There are 8 crystals of space group I-4m2 that contain antimony to choose from. We want one with a Debye temperature of 280.8 K, give or take 5.0 K. Each candidate is calculated in turn with r2SCAN in VASP 6.6.1.

For each candidate, the table shows its known mean atomic mass.

```
candidate,mean atomic mass (u)
Al3SbAs2,58.76
AlGa2Sb3,88.62
Al2GaSb3,81.49
AlIn4Sb5,109.51
GaIn2Sb2P,95.64
In3SbAs2,102.68
Al4GaSb2As3,64.59
Ga3SbAs2,80.13
```

Earlier results for crystals of space group I-4m2 that contain antimony show a pattern. Those with a higher mean atomic mass mostly have a lower Debye temperature. This guides the choice of the next candidate. The first candidate is Al2GaSb3. Its Debye temperature comes out at 287.4 K. That is too high. So the next crystal should have a higher mean atomic mass. We pick AlGa2Sb3, with 88.62 u. It gives 277.4 K. This is the crystal the search was looking for.